Search over biaxial strain in the (110) plane for the target mean nearest-neighbour distance of Mg2ZnCdSe4 (P4/mmm)

At which biaxial strain in the (110) plane does the mean nearest-neighbour distance of Mg2ZnCdSe4 (P4/mmm) reach 2.7779 Å, within 0.0030 Å? We answer this with SevenNet-0 calculations in SevenNet. Our setup supports runs at -2.25, -1.5, -0.75 and 0 % only.

A first run at −1.5 % returns 2.7389 Å. The current result is too low, and stretching a crystal usually moves its atoms apart. The next run therefore uses −0.75 % and yields 2.7597 Å. A linear estimate from the last two runs puts the target near −0.09 %. We run at 0 %, the closest available setting, and obtain 2.7791 Å. The run at 0 % gives 2.7791 Å, which meets the target of 2.7779 Å. The search takes three runs.